The aim is to find the biaxial strain in the (010) plane at which TaNbO5 (Pmc2_1) reaches a band gap of 2.797 eV, to within 0.010 eV. We use RPBE calculations, run in SIESTA. The crystal structures used here had been relaxed beforehand with r2SCAN. The workflow supports runs at -1.5, 0, +1.5 and +3 % and at no other settings.

The first run, at 0 %, gives 2.688 eV. That is too low, and one run does not tell us which way to go, so we try a second run at +1.5 %. It gives 2.606 eV. Drawing a straight line through the last two results puts the target at about -2.0 %. We run at -1.5 %, the closest setting available, and get 2.792 eV. This is close enough to the target of 2.797 eV, and the search ends after three runs.